## Finding the biaxial strain in the (11-20) plane that gives SiSn (P3m1) a chosen mean nearest-neighbour distance

The question: at which biaxial strain in the (11-20) plane does the mean nearest-neighbour distance of SiSn (P3m1) reach 2.5387 Å, within 0.0020 Å? Calculations with PBEsol in VASP answer it. Runs are available only at -2, -1, 0, +1 and +2 %.

At 0 %, the first run yields 2.5175 Å. At this point the value is too low. A known fact helps here: stretching a crystal usually moves its atoms apart. It points the search toward +1 %. The value for +1 % is 2.5272 Å. The last two runs define a straight line. That line hits the target at roughly +2.2 %. The run at +2 %, the nearest setting, gives 2.5375 Å. This meets the target within the tolerance. The search took three runs.